Target mean nearest-neighbour distance of TiH2 (fluorite) and the pressure that yields it

This section determines the pressure that gives TiH2 (fluorite) a mean nearest-neighbour distance of 1.9034 Å, within 0.0010 Å, from SCAN calculations in GPAW. The available settings are limited to 0, 1.5, 3, 4.5 and 6 GPa.

At 6 GPa, the first calculation yields 1.8806 Å. We know that pressure usually brings the atoms closer together. As the present value is too low, the search continues with 3 GPa and obtains 1.8918 Å. From a straight line through the two most recent runs, the target lies at roughly −0.1 GPa. At 0 GPa, the closest available setting, we find 1.9038 Å. The result meets the target of 1.9034 Å within the tolerance, so the search stops after three runs.